### The strain along [100] under uniaxial stress at which Zn3SeS2 (Cm) reaches a target mean nearest-neighbour distance

At which strain along [100] under uniaxial stress does the mean nearest-neighbour distance of Zn3SeS2 (Cm) come to 2.3679 Å, within 0.0006 Å? We determine this with Stillinger-Weber in LAMMPS 22 Jul 2025. Only the settings -2.4, -1.6, -0.8 and 0 % are open to calculation.

The first run, at -2.4 %, gives 2.3601 Å.

So far the result is too low, and stretching a crystal usually moves its atoms apart. The search therefore continues with -1.6 % and obtains 2.3641 Å.

Drawing a straight line through the last two results, we expect the target at about -0.84 %. The nearest setting, -0.8 %, yields 2.3681 Å.

The value falls within the tolerance, and the search concludes here.

For reference, the table below collects every run from the preceding paragraphs in chronological order.

```
strain (%)  mean nearest-neighbour distance (Å)
-2.4                                     2.3601
-1.6                                     2.3641
-0.8                                     2.3681
```